The electron affinity of SrO (rock salt) depends on the thickness of a film with (001) faces. The aim is a value of 0.83 eV, within 0.01 eV. The runs use PBE+D4 in CP2K 2026.2. Atomic positions and cells were relaxed beforehand with PBEsol. Calculations are available only at 7.7, 10.3, 12.8 and 15.4 Å.

The starting point is 10.3 Å. There the value is 0.90 eV.

The result is too high. A single run cannot show the direction. The next run is at 7.7 Å, and it gives 1.00 eV.

The value moved away from the target. So the search turns to 15.4 Å, on the other side. The value there is 0.83 eV.

This is within the tolerance. The search ends here.

For reference, the following table gives every run in the order in which it was made.

```json
[
  {"thickness (Å)": 10.3, "electron affinity (eV)": 0.90},
  {"thickness (Å)": 7.7, "electron affinity (eV)": 1.00},
  {"thickness (Å)": 15.4, "electron affinity (eV)": 0.83}
]
```